At which thickness of a film with (11-20) faces does the surface energy of NaSnP (P6_3mc) reach 0.525 J/m², within 0.009 J/m²? To answer this, calculations with r2SCAN in the unnamed code are run at several settings. For this question we are restricted to runs at 3.9, 5.9, 7.9 and 9.8 Å.

We begin at 5.9 Å, where the calculation yields 0.578 J/m². Because the value exceeds the target and one point alone does not reveal the trend, we add a run at 7.9 Å, which yields 0.620 J/m². The direction proved wrong, so we go to the other side, to 3.9 Å, where the result is 0.526 J/m². This meets the target of 0.525 J/m² within the tolerance, and so the search is finished.